A transverse speed of sound of 5.91 km/s, within 0.08 km/s, is sought among 14 crystals that contain germanium. The transverse speed of sound of each candidate is obtained separately from a SevenNet-l3i5 calculation in SevenNet. The following table lists the candidates with the mean atomic mass of each, taken as known.

| candidate | mean atomic mass (u) |
|---|---|
| La2MgGeO6 (P4/mmm) | 47 |
| Si7GeC8 (R3m) | 23 |
| GeSn (zinc blende) | 96 |
| Ge3Sn3N8 (P-6) | 49 |
| Ge5Te3SeS (Cm) | 86 |
| ZnCu2GeTe2Se2 (P1) | 85 |
| MgBeGe2As4 (I-4) | 60 |
| Mg2GeSnSe6 (R3) | 71 |
| VGaGe (Fdd2) | 64 |
| TiWGe (I4mm) | 101 |
| Ru2SiGe (P2_1) | 76 |
| GeSnO3 (cubic perovskite) | 48 |
| Si5Ge6Sn (P3m1) | 58 |
| Si3Ge2Sn (P3m1) | 58 |

The choice is guided by earlier results for crystals that contain germanium, in which the transverse speed of sound mostly falls as the mean atomic mass rises.

The search opens with Ru2SiGe, for which the result is 2.35 km/s.

To bring the result up, a crystal with a lower mean atomic mass is needed, and Si7GeC8, with a mean atomic mass of 23 u, gives 5.94 km/s.

With this the result falls inside the tolerance, which identifies the crystal that was looked for.